Biaxial strain in the (010) plane as a handle on the mean nearest-neighbour distance of Si7Ge4Sn3 (Cm)

Task: find the biaxial strain in the (010) plane at which the mean nearest-neighbour distance of Si7Ge4Sn3 (Cm) reaches 2.465 Å, within 0.002 Å. Each trial is a PBE calculation in VASP. Keep in mind that calculations are possible at 0, +1.2, +2.4 and +3.6 % only.

Starting at +3.6 %, the result is 2.496 Å. So far the result is too high, and it is known that stretching a crystal usually moves its atoms apart. The search therefore continues with +2.4 % and obtains 2.482 Å. Drawing a straight line through the last two results gives an estimate of about +0.9 %. We run at +1.2 %, the nearest available setting, and get 2.465 Å. This result lies within the tolerance, and the search ends here.